**Picking a crystal from crystals that contain gallium to match a set effective hole mass**

Problem: which of 8 crystals that contain gallium has an effective hole mass of 0.537 mₑ, within 0.010 mₑ? I calculate the effective hole mass with PBEsol in ABINIT, one candidate at a time.

For each candidate I already know the minimum direct gap from earlier calculations:

| candidate | minimum direct gap (eV) |
|---|---|
| Al7GaN8 (P3m1) | 3.45 |
| AlGa2N3 (Cc) | 2.41 |
| AlGa3P4 (Amm2) | 1.50 |
| Al5GaSb6 (P3m1) | 0.49 |
| GaInP2 (R3m) | 0.64 |
| GaAlN2 (I-42d) | 2.86 |
| Al4GaP5 (Cm) | 1.93 |
| AlGa5P6 (P3m1) | 1.65 |

I choose using a trend from earlier results for crystals that contain gallium: where the minimum direct gap is larger, the effective hole mass is mostly larger as well.

I begin with AlGa3P4 and get an effective hole mass of 0.233 mₑ. The result is below the target. Next I try GaAlN2, whose minimum direct gap is larger (2.86 eV), and obtain 0.532 mₑ. This crystal meets the requirement, and the search ends.